To find a crystal with a shear modulus of 38 GPa (within 4 GPa) among 12 crystals of space group Fm-3m, I ran r2SCAN calculations in the unnamed plane-wave code, one candidate after another.

For each candidate, the mean nearest-neighbour distance is known from earlier work, and I've listed it below.

| candidate | mean nearest-neighbour distance (Å) |
|---|---|
| MgMnF6 | 1.822 |
| SrSn2PbO6 | 2.202 |
| K2SeBr6 | 2.832 |
| BaCaTi2O6 | 2.127 |
| SrCaTi2O6 | 2.101 |
| Ba2AlOsS6 | 2.573 |
| Ca2SiGeO6 | 1.950 |
| Rb2SeBr6 | 2.848 |
| BaTi2PbO6 | 2.147 |
| MnFePd6 | 2.743 |
| CaMnF6 | 1.858 |
| Cs2SeBr6 | 2.875 |

Earlier results for crystals of space group Fm-3m show that those with a larger mean nearest-neighbour distance mostly have a lower shear modulus, and I used that to guide the choice. The first candidate was Cs2SeBr6, with a shear modulus of 7 GPa. Being below the target, this pointed towards a smaller mean nearest-neighbour distance, so I took Ba2AlOsS6 next, with a mean nearest-neighbour distance of 2.573 Å, and got 36 GPa. So this is the crystal in question, and the search ended after two runs.